# Finding the pressure that gives Be3AlBi2P (P-6m2) a set lattice parameter c

At which pressure does Be3AlBi2P (P-6m2) reach a lattice parameter c of 10.8941 Å, within 0.0200 Å? SevenNet-0 calculations in SevenNet answer this. The search is restricted to the settings 0, 2, 4 and 8 GPa.

The first run, at 0 GPa, gives 11.0251 Å.

Pressure usually shortens the lattice parameters. With the value too high, the search moves to 4 GPa, which gives 10.7606 Å.

A linear estimate puts the target at about 2.0 GPa, so 2 GPa is next and gives 10.8806 Å.

The target of 10.8941 Å is met within the tolerance, and the search stops here.